### Finding a crystal with a given density among crystals of space group I4/mmm that contain phosphorus

Here is the question. Which of these 9 crystals of space group I4/mmm that contain phosphorus has a density of 2.999 g/cm³, within 0.100 g/cm³? We calculate the density one candidate at a time, with PBEsol in VASP. One thing is known in advance: the mean atomic mass. This table gives it for each candidate.

\begin{tabular}{lr}
\hline
candidate & mean atomic mass (u) \\
\hline
YPd2P2 & 72.7 \\
P & 31.0 \\
LaRu2P2 & 80.6 \\
CaFe2P2 & 42.7 \\
BaNi2P2 & 63.3 \\
CaRh2P2 & 61.6 \\
InP & 72.9 \\
LaNi2P2 & 63.6 \\
BaRh2P2 & 81.0 \\
\hline
\end{tabular}

Earlier results for crystals of space group I4/mmm that contain phosphorus show a trend. Those with a higher mean atomic mass mostly have a higher density. We use this to guide the choice.

1. First up is CaRh2P2, which gives 6.682 g/cm³.
2. Too high. We move to P, whose mean atomic mass is lower at 31.0 u. That gives 3.004 g/cm³.

This meets 2.999 g/cm³ within the tolerance. So the search has found its crystal.